**A screen of crystals of space group I-42m that contain arsenic by effective hole mass**

The goal was to find, among 10 crystals of space group I-42m that contain arsenic, a crystal with an effective hole mass of 0.064 mₑ, give or take 0.007 mₑ. Candidates were calculated one by one with PBEsol in VASP.

For each candidate, the band gap was known from previous calculations. These values are collected in the following table.

\begin{tabular}{lr}
\hline
candidate & band gap (eV) \\
\hline
Ga4SbAs2P & 0.464 \\
Ga2CdSiAs4 & 0.343 \\
Al4SbAs3 & 1.023 \\
Al4Sb2AsP & 0.584 \\
B4AsP3 & 1.077 \\
Al4As3P & 1.239 \\
Al4SbAs2P & 1.076 \\
Na4MgZn3As4 & 0.482 \\
BeAl2SiAs4 & 1.046 \\
ZnGa2SiAs4 & 0.762 \\
\hline
\end{tabular}

For crystals of space group I-42m that contain arsenic, earlier results suggested that a larger band gap usually meant a larger effective hole mass, so the search followed that lead.

The search began with Ga4SbAs2P, which gave 0.081 mₑ.

Too high, and the search moved to a smaller band gap, choosing Ga2CdSiAs4 (0.343 eV), which gave 0.067 mₑ.

This was the crystal in question, since its value lay within the tolerance of the target.